Finding the biaxial strain in the (001) plane at which InHF2 (P4/mmm) reaches a set minimum direct gap

Target for InHF2 (P4/mmm): a minimum direct gap of 2.30 eV, within 0.02 eV. I vary the biaxial strain in the (001) plane and calculate each setting with PBEsol in ABINIT. My calculations are restricted to -2.4, -1.6, -0.8 and 0 %, so the answer has to come from those runs.

First run at 0 %: 2.09 eV. The first run already sat at an end of the available settings and gave a value that is too low. Only one direction is left to try. I took -1.6 %, which gives 2.27 eV.

Closer, but not there yet. I go on to -2.4 %, which gives 2.36 eV. Search finished with no setting inside the tolerance. -2.4 % and -1.6 % sit next to each other and their results enclose 2.30 eV. The better of the two is -1.6 %, giving 2.27 eV. A straight line through both results crosses 2.30 eV at about -1.87 %.